Density of AlIn3O6 (R3) as a function of biaxial strain in the (0001) plane

The aim is to find the biaxial strain in the (0001) plane for which AlIn3O6 (R3) has a density of 6.65 g/cm³, with a tolerance of 0.01 g/cm³. Each run is a calculation with PBEsol in VASP 6.6.1. Calculations are available only at the following settings: -1.6, -0.8, 0, +0.8 and +1.6 %.

Starting at +1.6 %, we obtain 6.60 g/cm³. We know that stretching a crystal usually lowers its density. With the value too low, the next run uses +0.8 % and gives 6.65 g/cm³. With this result the target of 6.65 g/cm³ is met, and the search ends.